Among 11 crystals of space group Pa-3 that contain oxygen, the aim is to find a crystal with a lattice parameter a of 4.877 Å, within 0.020 Å. Each candidate is calculated in turn, using r2SCAN in the unnamed code. For all candidates the mean atomic mass is known in advance, as the following table shows.

```
candidate	mean atomic mass (u)
NbO2	41.63
ZnO2	32.46
TaO2	70.98
SiO2	20.03
HfO2	70.16
IrO2	74.74
GeO2	34.88
SnO2	50.24
AlHO2	15.00
MgO2	18.77
HgO2	77.53
```

In earlier results for crystals of space group Pa-3 that contain oxygen, crystals whose mean atomic mass is higher mostly have a lattice parameter a that is larger, which serves as a guide for the selection. The first candidate is SiO2, whose lattice parameter a comes out as 4.443 Å. The result falls short of the target, so the search moves to SnO2, whose mean atomic mass of 50.24 u is higher. It gives 5.101 Å. A linear estimate based on the last two results points to a mean atomic mass of about 39.96 u, so NbO2, whose mean atomic mass of 41.63 u is nearest among those left, is calculated next. It gives 5.053 Å. Since the result lies above the target, a crystal with a lower mean atomic mass is taken next: ZnO2, at 32.46 u, which gives 4.873 Å. Since the result lies within the tolerance around the target of 4.877 Å, this crystal is the one sought, and the search is complete.